Setting the biaxial strain in the (100) plane to match a wanted density for Ge2Sb2Te3Se2 (Cm)

This search looks for the biaxial strain in the (100) plane that brings the density of Ge2Sb2Te3Se2 (Cm) to 6.22 g/cm³ within 0.02 g/cm³, using GPAW 26.7.0 with PBEsol. Only the following settings are available for runs: -1.5, -0.75, 0, +0.75 and +1.5 %.

To begin, we calculate at 0 %. The result is 6.14 g/cm³. We know that stretching a crystal usually lowers its density. With the current value too low, the workflow steps to −0.75 % and obtains 6.22 g/cm³. This is within the tolerance of the target, so the search stops here.